The task: find, among 12 point defects in crystals that contain indium, a crystal whose change in volume per atom is 0.767 % within 0.100 %. We run PBE+D3(BJ) in GPAW 26.7.0, one candidate at a time.

We already have the distance to the site's neighbours for all candidates from earlier calculations. Here they are.

| candidate | crystal structure | defect | mean distance to neighbours (Å) |
|---|---|---|---|
| In2SeS | P-6m2 | 25% Sb | 2.913 |
| GaIn3Se3S | P3m1 | Sb-doped, cell of 32 atoms | 2.611 |
| Ga3InTe2S2 | P3m1 | I-doped, cell of 32 atoms | 2.795 |
| GaInS2 | R3m | Pb-doped, cell of 28 atoms | 2.996 |
| Ga3InTe2Se2 | P3m1 | I-doped, cell of 32 atoms | 2.954 |
| GaIn3Se4 | P3m1 | 6.25% Sb, −2% biaxial strain in the (0001) plane | 2.841 |
| InS | P6_3/mmc | Zn-doped, cell of 32 atoms | 2.430 |
| Ga7InSe8 | Pm | 6.25% Cl | 2.753 |
| In3SbSe4S2 | Cm | 25% As | 2.688 |
| VInP2I2 | P-6m2 | Te-doped, cell of 24 atoms | 2.897 |
| GaInSe2 | P-6m2 | Hg-doped, cell of 32 atoms | 2.698 |
| Ga3InSe3S | P3m1 | 16.7% Cl | 2.648 |

Among point defects in crystals that contain indium, a larger distance to the site's neighbours has mostly gone with a larger change in volume per atom in earlier results. That guides which candidate we try.

We start with Ga3InSe3S with 16.7% Cl: -1.816 %.

That is too low, so the next pick has a larger distance to the site's neighbours: In2SeS with 25% Sb, at 2.913 Å. It gives 0.806 %.

That matches the target 0.767 % within the tolerance, so this is the crystal we wanted.